# Setting the density of CdGeO3 (R-3c): a search over pressure

Calculations with LDA in SIESTA determine the pressure at which CdGeO3 (R-3c) has a density of 7.93 g/cm³, to within 0.03 g/cm³. The available settings are limited to 0, 5, 10 and 20 GPa.

At 0 GPa the result is 7.58 g/cm³. Pressure raises the density. With the value too low, the next run uses 5 GPa and gives 7.76 g/cm³.

From a straight line through the two latest results, the target is expected near 9.7 GPa. At 10 GPa, the nearest setting available, the result is 7.92 g/cm³. The run at 10 GPa meets the target of 7.93 g/cm³ with 7.92 g/cm³, after three runs.